Target: a bulk modulus of 76.1 GPa, within 1.0 GPa, among 9 crystals of space group Pm that contain arsenic. Candidates are calculated sequentially with r2SCAN in VASP 6.6.1.

Each candidate's formation energy has already been calculated. The values are summarised in the table below.

| candidate | formation energy (eV/atom) |
|---|---|
| Al3GaAs2P2 | -0.6283 |
| GaAl3As4 | -0.5780 |
| Al4AsP3 | -0.7085 |
| In4AsP3 | -0.3659 |
| Ga4AsP3 | -0.4880 |
| Al2In2BiAs3 | -0.3465 |
| AlInSbAs | -0.3296 |
| Ag6AsPSe8 | -0.1358 |
| Al3GaSbAs3 | -0.4766 |

The search draws on a trend seen in earlier results for crystals of space group Pm that contain arsenic, where a higher formation energy mostly comes with a lower bulk modulus.

The search starts with Al2In2BiAs3. Its bulk modulus comes out at 58.0 GPa. Since the value is too low, GaAl3As4 is tried next because of its lower formation energy of -0.5780 eV/atom. Its result is 75.5 GPa. That matches the target within the tolerance, and the search stops.